We want a crystal with a maximum zone-centre phonon frequency without LO shift of 199.87 cm⁻¹, to within 20.00 cm⁻¹, from a list of 14 crystals that contain phosphorus. The calculations, with SevenNet-0 in SevenNet, go one candidate at a time.

The table below gives the volume per atom for each candidate, taken from earlier calculations.

| candidate | structure | volume per atom (Å³) |
|---|---|---|
| Ga5SbP4 | I-4m2 | 22.2 |
| TaWMo2P4 | Cm | 14.9 |
| GaBP2 | P-4m2 | 15.7 |
| Al7Sb2P5 | R3m | 22.9 |
| Th2SbPTe2 | P-4m2 | 28.0 |
| FeNi2MoP2 | Amm2 | 11.8 |
| YAlPt2P | P4/nmm | 18.6 |
| VPO4 | Cmcm | 11.3 |
| Sb2POF | P4/nmm | 17.8 |
| InCo4P | P-6m2 | 12.1 |
| Ba3P | P6_3/mcm | 61.0 |
| Ga7As2P3N2 | Cm | 18.9 |
| InBP2 | P-4m2 | 17.6 |
| Cs3PBr6 | Fm-3m | 42.2 |

Previous results for crystals that contain phosphorus point to a pattern. Those with a larger volume per atom tend to have a lower maximum zone-centre phonon frequency without LO shift, and this pattern steers the search.

1. Starting with Al7Sb2P5, we find a maximum zone-centre phonon frequency without LO shift of 420.81 cm⁻¹.
2. This is too high, so the next candidate should have a larger volume per atom: Th2SbPTe2, with 28.0 Å³. It gives 211.05 cm⁻¹.

The target of 199.87 cm⁻¹ has now been reached closely enough, and this crystal ends the search after two runs.